### Setting the density of Sc8Al2GaInN12 (P-1) by adjusting the biaxial strain in the (001) plane

At what biaxial strain in the (001) plane does Sc8Al2GaInN12 (P-1) reach a density of 4.80 g/cm³, to within 0.02 g/cm³? Calculations with PET-OMat-S in UPET answer this. Only the settings -4.5, -3, -1.5 and 0 % are available for runs.

The first run, at -1.5 %, gives 4.93 g/cm³.

So far the result is too high, and we know that stretching a crystal usually lowers its density. That points to 0 % as the next setting. It gives 4.81 g/cm³. The result lies within the tolerance, which ends the search after two runs.